# Tuning the mean nearest-neighbour distance of Ta2WCN2 (Amm2) by biaxial strain in the (100) plane

The aim is the biaxial strain in the (100) plane at which Ta2WCN2 (Amm2) has a mean nearest-neighbour distance of 2.2203 Å, within 0.0010 Å. Runs with PBEsol in the unnamed plane-wave code are used to find it. The available settings are limited to 0, +0.8, +1.6 and +2.4 %.

A first calculation at 0 % yields 2.1972 Å. So far the value was too low. The next setting, +1.6 %, lies on the side indicated by the fact that stretching a crystal usually moves its atoms apart. Its result was 2.2122 Å. A linear estimate points to roughly +2.46 %, so the next run is at the nearest setting, +2.4 %. It gives 2.2200 Å. The target of 2.2203 Å is met within the tolerance, and the search is complete.